Task: find which of 16 crystals that contain tantalum has a formation energy of -1.919 eV/atom, within 0.100 eV/atom. The formation energy is calculated for one candidate at a time with PBEsol in GPAW 26.7.0.

The table below gives the mean atomic mass of every candidate, known in advance.

| candidate | mean atomic mass (u) |
|---|---|
| TaPt (CsCl type) | 188.0 |
| Zr3Ta2CrC6 (P3m1) | 63.3 |
| TiTaV2O8 (P2/m) | 38.2 |
| TaV (R-3m) | 115.9 |
| Ta2Se (P4/nmm) | 147.0 |
| Ta6ZnBeGa2 (Amm2) | 130.0 |
| TaNbAg2O6 (R-3) | 58.6 |
| TaNbV2O10 (P4) | 38.3 |
| TaCoNi3Ge (P3m1) | 81.4 |
| TaWC2 (P-6) | 97.2 |
| TaGe2B (P3m1) | 84.3 |
| TaMo (R-3m) | 138.4 |
| TaNbO4 (P-42_1m) | 56.3 |
| TaTe4 (P4/mcc) | 138.3 |
| TaW2Si4Ge2 (Cm) | 89.6 |
| TaSiC2 (R3m) | 58.3 |

Earlier results for crystals that contain tantalum show that those with a higher mean atomic mass mostly have a higher formation energy. This guides the choice of candidates. The search begins with Zr3Ta2CrC6, for which the result is -0.672 eV/atom. This is too high, so a crystal with a lower mean atomic mass is next: TiTaV2O8, with 38.2 u. It gives -2.655 eV/atom. A straight line through the last two results puts the target at a mean atomic mass of about 47.5 u. Of the remaining candidates, TaNbO4 (56.3 u) is nearest. It gives -2.637 eV/atom. Below target. The next candidate, TaNbAg2O6, has a higher mean atomic mass of 58.6 u and returns -1.942 eV/atom. The search ends here with this crystal. Total: four runs.